Which of 8 point defects in crystals that contain scandium has a maximum gap near the Fermi level of 2.9 eV, to within 0.1 eV? To answer this, the maximum gap near the Fermi level is calculated candidate by candidate with LDA, using the unnamed code.

Values of the distance to the site's neighbours from earlier calculations are available for all candidates and are listed below.

| candidate | crystal structure | defect | mean distance to neighbours (Å) |
|---|---|---|---|
| ScAlGaInO6 | R3 | Si-doped, cell of 40 atoms | 1.821 |
| Sc3InN4 | Cmmm | O-doped, cell of 32 atoms | 2.283 |
| YSc2In2N5 | Imm2 | O-doped, cell of 30 atoms | 2.321 |
| Sc3In2N5 | R-3m | Al-doped, cell of 30 atoms | 2.133 |
| ScInCdO4 | R3m | Pb-doped, cell of 28 atoms | 2.317 |
| YScAl2O6 | R3 | Hg-doped, cell of 40 atoms | 2.262 |
| Sc2InN3 | P-3m1 | Pb-doped, +3% biaxial strain in the (0001) plane, cell of 24 atoms | 2.400 |
| ScTaO4 | Pc | 6.25% F | 2.126 |

Earlier results for point defects in crystals that contain scandium show that those with a larger distance to the site's neighbours mostly have a smaller maximum gap near the Fermi level, and this guides the choice of the next candidate.

The search starts with Pb-doped ScInCdO4, whose maximum gap near the Fermi level is calculated to be 0.6 eV. To raise the value toward the target, a crystal with a smaller distance to the site's neighbours is chosen next: Al-doped Sc3In2N5, at 2.133 Å, which gives 1.1 eV. Because the last result is too low, we move to Si-doped ScAlGaInO6, whose distance to the site's neighbours of 1.821 Å is smaller. The calculation yields 3.1 eV. This is too high, so the next candidate should have a larger distance to the site's neighbours. We choose ScTaO4 with 6.25% F, whose distance to the site's neighbours is 2.126 Å, and obtain 2.9 eV. That agrees with the target of 2.9 eV closely enough, so this is the crystal in question, and the search stops.